## Screening crystals of three elements for a target shear modulus

In this protocol the shear modulus of 14 crystals of three elements is calculated one crystal after the other with SevenNet-l3i5 in SevenNet until one of them reaches 26.47 GPa within 4.00 GPa.

For each candidate, the volume per atom is already known from previous calculations, as the table shows.

<table>
<tr><th>candidate</th><th>volume per atom (Å³)</th></tr>
<tr><td>CoNiPt4 (P4/mmm)</td><td>13.8</td></tr>
<tr><td>AlGaBi2 (P3m1)</td><td>33.5</td></tr>
<tr><td>Cs2RbCl3 (I4/mmm)</td><td>42.5</td></tr>
<tr><td>TiWN (R3m)</td><td>11.9</td></tr>
<tr><td>Mo4SeS7 (R3m)</td><td>18.9</td></tr>
<tr><td>TiSiO4 (Pmn2_1)</td><td>9.3</td></tr>
<tr><td>InW6Sn (Pm-3)</td><td>17.0</td></tr>
<tr><td>Ge2SnS3 (P-3m1)</td><td>21.8</td></tr>
<tr><td>RuWO5 (Amm2)</td><td>13.5</td></tr>
<tr><td>YGaO3 (P6_3cm)</td><td>12.7</td></tr>
<tr><td>NiPdGe (P-62m)</td><td>13.9</td></tr>
<tr><td>VGeO4 (Cmmm)</td><td>10.0</td></tr>
<tr><td>CoPdGe2 (P2_1)</td><td>14.5</td></tr>
<tr><td>CdAgN (P-6m2)</td><td>18.7</td></tr>
</table>

Earlier results for crystals of three elements show that those with a larger volume per atom mostly have a lower shear modulus, and this guides the choice of the next candidate.

As the first candidate we take TiSiO4. Its shear modulus comes out at 129.93 GPa. To bring the value down toward the target, a crystal with a larger volume per atom is chosen next: AlGaBi2, at 33.5 Å³, which gives 11.23 GPa. To raise the value toward the target, a crystal with a smaller volume per atom is chosen next: Ge2SnS3, at 21.8 Å³, which gives 28.98 GPa. The crystal therefore matches the target within the tolerance and is the one the search was looking for.